Calculations with r2SCAN in the unnamed code are made, one candidate after another, to find which of 11 crystals that contain aluminium reaches a formation energy of −2.935 eV/atom within 0.100 eV/atom. The table below gives, for each candidate, the volume per atom obtained in earlier calculations.

```
candidate          volume per atom (Å³)
LaZnAl (P-6m2)                     24.0
AlAuS2 (P6_3/mmc)                  19.4
AlSb (I-4m2)                       23.3
TaAlO4 (P-4m2)                      9.8
Al3GaAsP3 (Pmm2)                   21.0
YAl2N3 (Immm)                      10.6
Al2O3 (R-3)                         8.9
Al3W2 (I4/mmm)                     15.3
AlIn2Sb2N (P3m1)                   26.0
Ti2AlC (P6_3/mmc)                  13.9
Sc5AlN6 (C2/m)                     10.9
```

Among crystals that contain aluminium, a larger volume per atom has generally gone together with a higher formation energy in earlier results, and the search makes use of this. The first calculation concerns AlIn2Sb2N, and the result is −0.030 eV/atom. As the result exceeds the target, the next candidate should have a smaller volume per atom. YAl2N3, with 10.6 Å³, gives −1.332 eV/atom. A smaller volume per atom is called for, as the last value was too high. For Al2O3, with a volume per atom of 8.9 Å³, the calculation gives −3.232 eV/atom. On a linear estimate from the two most recent results, the target corresponds to a volume per atom near 9.2 Å³. The closest remaining candidate is TaAlO4, at 9.8 Å³. Its result is −2.980 eV/atom. This crystal therefore meets the requirement, and the search ends.